## Determination of the share of N replaced by P at which BN (Fmm2) attains a specified lattice parameter c

The share of N replaced by P at which the lattice parameter c of BN (Fmm2) reaches 5.2154 Å, within 0.0600 Å, is sought. It is determined by calculations with LDA in GPAW. Calculations are available only at the settings 0, 25, 50, 75 and 100 %.

The search is begun at 25 %, where 4.6136 Å is found. The value is below the target, and the direction of change is not yet known, so 0 % is tried next. It gives 4.3053 Å. A straight line through the last two runs reaches the target at about 74 %. The nearest available setting, 75 %, gives 5.2001 Å. Agreement with the target within the tolerance is reached, and the search is closed, three runs having been made.

The following table lists every run mentioned in the preceding text, in the sequence in which the runs were made.

| share replaced (%) | c (Å) |
|---|---|
| 25 | 4.6136 |
| 0 | 4.3053 |
| 75 | 5.2001 |